Here is a search problem. For YTiGe (P4/nmm), at which thickness of a film with (100) faces does the density of states near the Fermi level come to 1.799 states/eV per atom within 0.030 states/eV per atom? The runs use LDA in CP2K. The structures used here were relaxed beforehand with PBEsol. For this exercise, a calculation can be done at 4, 6, 8 and 10 Å, but not in between or beyond these values.

We start at 6 Å. The result is 1.458 states/eV per atom. Too low so far. To see which way the value moves, we make a second run at 8 Å, which gives 1.292 states/eV per atom. The direction was wrong, so the next setting is 4 Å, on the other side. The result is 1.786 states/eV per atom. That is close enough to the target of 1.799 states/eV per atom, and we can stop.